The search covers 10 crystals of four elements, looking for a volume per atom of 14.406 Å³ within 0.800 Å³. I calculated the volume per atom for one candidate at a time, with PET-MAD-S 1.6 in UPET. The table below gives the mean atomic mass of each candidate, which was known in advance.

| candidate | mean atomic mass (u) |
|---|---|
| AlGaIn2Sb4 (R3m) | 101.67 |
| PbBi2Te2S2 (I-4m2) | 134.93 |
| RbLiTa2O6 (Amm2) | 55.03 |
| ZrTaNb2N4 (P-6m2) | 64.25 |
| TaWMo2N4 (P3m1) | 76.59 |
| KWN2F (P4/mmm) | 53.99 |
| LaSc2S4Br (P4/mmm) | 54.62 |
| WMoSiGe3 (Cm) | 87.63 |
| Ga3In3Sb5As (Cm) | 103.11 |
| Ti2TaWN2 (P4mm) | 81.42 |

Among crystals of four elements, a higher mean atomic mass has mostly gone with a larger volume per atom in earlier results. I used that to guide the choice.

1. The first candidate is ZrTaNb2N4, and its volume per atom comes out at 10.978 Å³.
2. That is too low, so the next candidate should have a higher mean atomic mass: TaWMo2N4, with a mean atomic mass of 76.59 u. It gives 12.183 Å³.
3. From a linear estimate based on the last two results, a mean atomic mass of about 99.35 u is needed. Among the remaining crystals AlGaIn2Sb4, at 101.67 u, is nearest to that. It gives 32.071 Å³.
4. The last two results, joined by a straight line, reach the target at a mean atomic mass near 79.39 u. Ti2TaWN2 is the nearest remaining candidate, at 81.42 u, and comes out at 12.240 Å³.
5. A linear estimate from the last two runs gives a mean atomic mass of roughly 83.63 u. The nearest crystal still available is WMoSiGe3 (87.63 u), with a result of 14.583 Å³.

This is close enough to the target of 14.406 Å³, so the search ends here, after five runs.